## Using the share of Cd replaced by Hg to reach a target refractive index at 193 nm for CdS (rock salt)

Using mTASK in VASP 6.6.1, we will search for the share of Cd replaced by Hg at which the refractive index at 193 nm of CdS (rock salt) comes to 1.10, allowing a deviation of 0.02. The structures used here were relaxed beforehand with a different method, r2SCAN. Before you choose, check which settings are available. The calculations exist only for 0, 25, 50, 75 and 100 %.

Starting at 50 %, the result is 1.38. Since the result is too high and a single run cannot show the direction, we try 0 % next, which gives 1.48.

The last step went the wrong way, so the next run is on the other side, at 100 %. It gives 1.09. This result is close enough to the target of 1.10, and the search stops here after three runs. For a finer answer, interpolation between the runs puts exactly 1.10 at roughly 98.3 %.